Volume per atom of Pt2SnTe6 (P-3m1) tuned by strain along [1-100] under uniaxial stress

Task: find the strain along [1-100] under uniaxial stress at which the volume per atom of Pt2SnTe6 (P-3m1) reached 25.99 Å³, within 0.01 Å³. Calculations were run with PBE+D3(BJ) in the unnamed plane-wave code. We could run the calculations at -3, -2, -1 and 0 %, and at no other settings.

A first calculation at 0 % gave 26.06 Å³.

The value so far was too high. Since stretching a crystal usually gives it more volume, the next run used −1 %, on the side this pointed to, and gave 25.99 Å³.

This result was close enough to the target of 25.99 Å³, within the tolerance, and the search was finished.